Calculations with r2SCAN in VASP 6.6.1 determine the biaxial strain in the (10-10) plane that brings the density of Zr (hcp) to 6.554 g/cm³ within 0.020 g/cm³. Calculations can be run at -3, -1.5, 0, +1.5 and +3 % and at no other settings.

Run 1 at −3 %: 6.653 g/cm³. It is known that stretching a crystal usually lowers its density. With the value too high, this favours 0 %, which gives 6.444 g/cm³. A straight line through the last two results points to about −1.6 %. The nearest setting, −1.5 %, gives 6.548 g/cm³. That matches 6.554 g/cm³ within tolerance, and the search stops here, after three runs.